**A worked search: gap between filled and empty levels across beryllium-doped crystals**

Our question: which of 10 beryllium-doped crystals has a gap between filled and empty levels of 3.4 eV, within 0.1 eV? We calculate the gap between filled and empty levels for one candidate at a time, with HSE06 in the unnamed code.

We already know the change in volume per atom of every candidate from earlier calculations. Here they are.

| candidate | crystal structure | defect | change in volume (%) |
|---|---|---|---|
| LiO | P6_3/mmc | Be-doped, cell of 32 atoms | 1.865 |
| B | R-3m | Be-doped, cell of 48 atoms | 0.886 |
| Mg2CdSeS2 | Cmc2_1 | Be-doped, cell of 36 atoms | -2.415 |
| SnS | Pnma | Be-doped, cell of 32 atoms | -0.038 |
| Ga2O3 | C2/m | Be-doped, cell of 40 atoms | -1.536 |
| MgO2 | Pa-3 | Be-doped, cell of 48 atoms | -2.168 |
| SiO2 | P3_221 | Be-doped, cell of 27 atoms | 2.569 |
| ZnS | P6_3mc | Be-doped, cell of 32 atoms | -1.947 |
| ZnTe | zinc blende | Be-doped, cell of 32 atoms | -1.597 |
| Al4Ga2As3P3 | P3m1 | Be-doped, cell of 48 atoms | -1.137 |

Here a rule from beryllium-doped crystals helps. As the change in volume per atom goes up, the gap between filled and empty levels mostly goes down in these crystals. We choose accordingly.

Our first calculation is for Be-doped SiO2. It gives 2.2 eV. Since the value is too low, a crystal with a smaller change in volume per atom is chosen next. This is Be-doped LiO, with 1.865 %, and it gives 2.5 eV. From a straight line through the last two results, we expect the target near a change in volume per atom of -0.247 %. Among those left, Be-doped SnS is nearest, with -0.038 %. There we get 1.4 eV. This is a setback. Be-doped SnS took us away from the target, against the rule of thumb. The change in volume per atom alone does not decide the result. We go on. To bring the value up, the next candidate has a smaller change in volume per atom: Be-doped ZnS (-1.947 %). The result is 3.4 eV. This crystal is the one we were looking for.